Search over biaxial strain in the (001) plane for a set density in TiO2 (P2_1/c)

PET-OMat-S calculations in UPET are used to find the biaxial strain in the (001) plane that gives TiO2 (P2_1/c) a density of 4.526 g/cm³. A result within 0.007 g/cm³ counts as a match. Runs are available only at -1.6, -0.8, 0 and +0.8 %.

Starting at 0 % gives a value of 4.433 g/cm³. The last result was too low. The choice of the next setting follows from the fact that stretching a crystal usually lowers its density. That setting is -1.6 %. It yields 4.527 g/cm³. This lies close enough to the target of 4.526 g/cm³. The search stops after two runs.